At which share of Sb replaced by As does GaIn5Sb5P (Cm) attain a lattice parameter a of 14.129 Å within 0.040 Å? I address this question with WC in SIESTA. The settings available to me were 0, 20, 60, 80 and 100 %, and I have no results in between.

A first calculation at 20 % results in 14.704 Å. This is too high, and a single run does not show which direction to take, so I run a second calculation at 0 %. It gives 14.935 Å. I reverse direction and go to 60 %, because the last step went the wrong way. It gives 14.466 Å. The change was in the right direction yet too small. I move further, to 80 %, and obtain 14.262 Å. From a linear estimate based on the last two runs, I expect the target near 93 %. I run the closest available setting, 100 %, and obtain 14.109 Å. I reach the target at 100 % with 14.109 Å, after five runs in total.